Target: a maximum zone-centre phonon frequency without LO shift of 371.3 cm⁻¹, tolerance 20.0 cm⁻¹, among 15 crystals that contain gold. The calculations use SevenNet-l3i5 in SevenNet and treat one candidate at a time. Already known for each candidate is the mean atomic mass, listed here:

| candidate | structure | mean atomic mass (u) |
|---|---|---|
| Cu3Au | Cu3Au type | 96.90 |
| GaNiCuAu | F-43m | 97.23 |
| Au3Pd3Sn2 | Pmm2 | 143.45 |
| In3CuAu2 | P-3m1 | 133.66 |
| Al2AgAuO4 | P-6m2 | 52.85 |
| In3Ag2AuSn2 | Pm | 124.32 |
| TiAu | P4/nmm | 122.42 |
| Li2Al3AuO6 | C2/m | 32.32 |
| YAuSO | P3m1 | 83.48 |
| Cu5AuSn2 | Pmm2 | 94.02 |
| AuPt2Sn | Heusler | 176.46 |
| AlAuO2 | P6_3/mmc | 63.99 |
| InAuTeSe | P3m1 | 129.59 |
| Ca2Au3Sb3O8 | R32 | 72.77 |
| AuHgPb8 | C222 | 205.52 |

Earlier results for crystals that contain gold show a trend: as the mean atomic mass grows, the maximum zone-centre phonon frequency without LO shift mostly falls. This trend steers the choice of the next candidate.

For Li2Al3AuO6, the first candidate, the calculation gives 721.6 cm⁻¹. The value is too high. Next comes GaNiCuAu, with a higher mean atomic mass of 97.23 u, and it gives 161.9 cm⁻¹. A linear estimate points to a mean atomic mass of roughly 72.95 u. The closest remaining candidate is Ca2Au3Sb3O8, with 72.77 u. It yields 380.1 cm⁻¹. The value falls within the tolerance, which makes this the crystal the search looks for.